## Identifying a crystal with a prescribed density among crystals of two elements

This section searches 9 crystals of two elements for one whose density equals 5.536 g/cm³, allowing a deviation of 0.100 g/cm³. Each candidate is calculated separately in VASP with rev-vdW-DF2.

For all candidates, the mean atomic mass is known in advance and is given below.

```
candidate  structure  mean atomic mass (u)
SnO2          rutile                    50
BaO2          I4/mmm                    56
ZnO         wurtzite                    41
Ag2O           Pn-3m                    77
MoS2        P6_3/mmc                    53
GeSe             R3m                    76
MoTe2         P2_1/m                   117
V2O5            Pmmn                    26
PtS2       CdI2 type                    86
```

The choice of candidates draws on earlier results for crystals of two elements, which indicate that a higher mean atomic mass mostly goes together with a higher density. The first candidate is SnO2, with a density of 6.733 g/cm³. To lower the result, a candidate with a lower mean atomic mass is selected, namely V2O5 (26 u). It yields 3.432 g/cm³. The straight line defined by the last two results reaches the target at a mean atomic mass of approximately 41 u. The next calculation is therefore made for ZnO, whose mean atomic mass of 41 u is closest, and gives 5.575 g/cm³. The result matches the target of 5.536 g/cm³ within the tolerance, so this crystal is identified as the one sought.